Task: find the biaxial strain in the (001) plane at which the density of BaPt2S3 (P4_12_12) reaches 7.332 g/cm³, within 0.010 g/cm³. Calculations with PET-OMAD-S in UPET 0.3.1 answer this. Calculations can be set up at -1.6, -0.8, 0, +0.8 and +1.6 % and at no other settings.

The first run, at +1.6 %, gives 7.273 g/cm³.

Stretching a crystal usually lowers its density. As the value is too low, +0.8 % is the next setting to try. It gives 7.330 g/cm³.

This meets the target: +0.8 % gives 7.330 g/cm³, after two runs.